### A crystal with a chosen formation energy among crystals of space group Imma

For 15 crystals of space group Imma I look for a formation energy of -1.5821 eV/atom, allowing 0.1000 eV/atom. The formation energy is calculated in MACE with MACE-MPA-0, one candidate after another. The mean nearest-neighbour distance of each candidate is known from earlier calculations and is listed below.

```
candidate  mean nearest-neighbour distance (Å)
YCoCu                                    2.691
MgZnSiS4                                 2.357
LiPTeO6                                  1.815
ZrVMn                                    2.601
HfVMn                                    2.619
WMo                                      2.739
Cd2SnO4                                  2.142
MgZnGeS4                                 2.436
LiBiTeO6                                 2.040
YScO3                                    2.129
In2CO                                    2.368
TiVMn                                    2.547
LaMnFe                                   2.786
ScInCdO4                                 2.167
YAlO3                                    1.976
```

Earlier results for crystals of space group Imma show that those with a larger mean nearest-neighbour distance mostly have a higher formation energy, and I use this to guide the choice.

For HfVMn, the first candidate, the result is -0.2728 eV/atom. That is too high, so I turn to a crystal with a smaller mean nearest-neighbour distance: MgZnSiS4, whose mean nearest-neighbour distance is 2.357 Å. It gives -0.7069 eV/atom. The linear estimate through the last two points is a mean nearest-neighbour distance of 1.829 Å. The nearest candidate still open is LiPTeO6, with 1.815 Å. The result is -1.5890 eV/atom. The search is complete after three runs, since this is the crystal sought.